The aim is to find, among 14 crystals that contain sodium, one with a mean nearest-neighbour distance of 2.7378 Å (tolerance 0.0500 Å). Each candidate is calculated in turn with PBE in GPAW 26.7.0.

The known mean atomic mass of each candidate:

```
candidate              mean atomic mass (u)
Na3I2Cl (P-3m1)                          60
Na4TaSbAs4 (I222)                        69
NaYSO (Pmm2)                             40
NaAlH4 (I-4m2)                            9
Na3Sc3Ag6As4P2 (P321)                    67
NaInSe (P4/mmm)                          72
Na3Ag3Au2Se4 (Cm)                        92
Na4BrN (P-6m2)                           31
KNa2SbI6 (P4/m)                          97
Na2SrSnO4 (P-6m2)                        40
Cs2NaFeF6 (Fm-3m)                        46
KNaGeF6 (F-43m)                          28
RbNa3F4 (Pm-3m)                          29
Na2InTl (F-43m)                          91
```

Earlier results for crystals that contain sodium show that those with a higher mean atomic mass mostly have a larger mean nearest-neighbour distance, which guides the choice.

For Cs2NaFeF6, the first candidate, the result is 2.2704 Å. Too low. Next is NaInSe, with the higher mean atomic mass of 72 u, giving 2.8230 Å. Too high. Next is Na3Sc3Ag6As4P2, with the lower mean atomic mass of 67 u, giving 2.6948 Å. At 2.6948 Å, Na3Sc3Ag6As4P2 satisfies the target of 2.7378 Å after three runs.